# Pressure required for a target change in volume per atom in LuYAl2O6 (P4/mmm)

At which pressure does LuYAl2O6 (P4/mmm) have a change in volume per atom of -0.70 %, within 0.10 %? This is determined with PBEsol calculations in VASP. Only the following settings are available for runs: 1.5, 3, 4.5 and 6 GPa.

A first calculation at 4.5 GPa yields -1.97 %. Below target, direction unknown. Next run at 6 GPa: -2.58 %. A straight-line estimate gives about 1.4 GPa. The nearest setting, 1.5 GPa, yields -0.68 %. With this result inside the tolerance, the search ends. It took three runs.